Screening films that contain antimony by electron affinity

Target: an electron affinity of 4.10 eV, within 0.03 eV, among 12 films that contain antimony. Candidates were calculated one by one with PBE in GPAW with local orbitals. For each candidate, the band gap from earlier calculations is as follows:

```
candidate,crystal structure,film,band gap (eV)
AlGaBiSb(11-20),R3m,4.5 Å,1.06
GaInSbAs(11-20),R3m,6.6 Å,0.40
Ga5Sb4As(100),Imm2,4.3 Å,1.09
BiSb(010),P2_1/m,11.2 Å,0.19
In6BiSb3P2(11-20),–,"7 Å, P at the surface",0.43
Ga2BiSb(11-20),R3m,9.0 Å,0.37
CaZn2Sb2(10-11),P-3m1,6.9 Å,0.59
BiSb3Te5Se(010),Cm,8.5 Å,0.84
GaSb(11-20),wurtzite,6.6 Å,0.60
ZnSnSb2(110),I-42d,9.0 Å,0.16
InSb3Te4Se2(010),Cm,4.2 Å,1.37
GaAlSb2(11-20),R3m,4.4 Å,1.23
```

Earlier results for films that contain antimony suggest that the electron affinity is mostly smaller where the band gap is larger, and the search uses this as a guide.

First up is AlGaBiSb(11-20): its electron affinity comes out at 3.49 eV.

Below the target, hence a smaller band gap: BiSb(010), with 0.19 eV, gives 4.08 eV.

BiSb(010) meets the target with 4.08 eV, after two runs.